We look for the pressure at which NaCl (rock salt) has a band gap of 4.988 eV. A deviation of up to 0.030 eV is accepted. The calculations use PBEsol in Quantum ESPRESSO 7.5. The only settings that can be computed are 0, 2, 4 and 6 GPa.

A first calculation at 4 GPa yields 5.467 eV.

This is too high. With one run, the right direction is unknown. The second run uses 0 GPa. Its result is 4.990 eV.

The result falls inside the tolerance. The search is complete.